## Density of Cu3AsS4 (P-43m) as a function of biaxial strain in the (001) plane

For Cu3AsS4 (P-43m), the biaxial strain in the (001) plane is adjusted until the calculated density lies within 0.004 g/cm³ of 4.543 g/cm³. All runs use r2SCAN in GPAW. Calculations are available only at the following settings: -2.4, -1.6, -0.8 and 0 %.

A first calculation at 0 % returns 4.461 g/cm³.

Present result: too low. Relevant relation: stretching a crystal usually lowers its density. Next setting: −0.8 %. Result at −0.8 %: 4.487 g/cm³.

The linear estimate based on the last two runs is −2.52 %. At −2.4 %, the nearest setting available, the result is 4.543 g/cm³.

The tolerance is met, and no further runs are needed. The search took three runs.

The runs are summarized in the following table, in chronological order.

```
strain (%)	density (g/cm³)
0	4.461
-0.8	4.487
-2.4	4.543
```